### Screening of crystals that contain lead for a target volume per atom

From 11 crystals that contain lead, a crystal with a volume per atom of 12.355 Å³, within 0.500 Å³, was sought. Each candidate was calculated individually with RPBE in SIESTA.

The table below lists the mean atomic mass, known in advance for each candidate.

| candidate | structure | mean atomic mass (u) |
|---|---|---|
| TiPbSO2 | P4/mmm | 63.83 |
| YPbPS | P4/mmm | 89.78 |
| SrTi2PbO6 | P4/mmm | 48.65 |
| ZrRuPb2O6 | P4mm | 70.27 |
| Ba2SnPbO6 | Fm-3m | 69.66 |
| HfPbO3 | cubic perovskite | 86.74 |
| Ti3Pb | P6_3/mmc | 87.70 |
| PbSe | zinc blende | 143.09 |
| ZrTiPb2O6 | P4mm | 64.95 |
| ZrSnPb2O6 | P4mm | 72.03 |
| Si2Ge4SnPb | Cm | 84.07 |

The choice was guided by earlier results for crystals that contain lead, in which a higher mean atomic mass mostly went with a larger volume per atom.

1. A first calculation for PbSe yielded a volume per atom of 42.796 Å³.
2. As the last result was too high, the search moved to a lower mean atomic mass and took TiPbSO2 (63.83 u), giving 16.204 Å³.
3. From the last two results, a straight line indicated a mean atomic mass of about 52.36 u. Of the crystals not yet calculated, SrTi2PbO6 (48.65 u) was closest and gave 12.680 Å³.

This value agreed with the target of 12.355 Å³ within the tolerance, and the crystal was taken as the one sought.